# The maximum zone-centre phonon frequency without LO shift of crystals of space group R3 and a search for a target value

This part looks for a crystal among 8 crystals of space group R3 whose maximum zone-centre phonon frequency without LO shift is 805.47 cm⁻¹, with a tolerance of 10.00 cm⁻¹. Candidates are calculated one after the other with PBEsol, using Quantum ESPRESSO.

Earlier calculations give the mean nearest-neighbour distance for every candidate, as shown in the following table.

```
candidate   mean nearest-neighbour distance (Å)
Al2GaInO6                                1.9090
LiHgAs3O6                                1.8332
NaHgAs3O6                                1.8570
ScAl2InSe6                               2.5734
MgZn2O3                                  1.9686
Fe3RuSi4                                 2.2817
KHgAs3O6                                 1.8858
ScAl3O6                                  1.8877
```

Earlier results for crystals of space group R3 show that those with a larger mean nearest-neighbour distance mostly have a lower value of the maximum zone-centre phonon frequency without LO shift. This was used to guide the choice of candidates.

The first calculation is for Fe3RuSi4 and gives 475.87 cm⁻¹.

Since the result is below the target, a crystal with a smaller mean nearest-neighbour distance is chosen next. This is NaHgAs3O6, whose mean nearest-neighbour distance is 1.8570 Å, and it gives 818.44 cm⁻¹.

A straight line through the two latest results points to a mean nearest-neighbour distance near 1.8731 Å. The remaining candidate closest to this is KHgAs3O6 (1.8858 Å). The calculation yields 810.08 cm⁻¹.

Since this lies within the tolerance, this crystal is the one being searched for.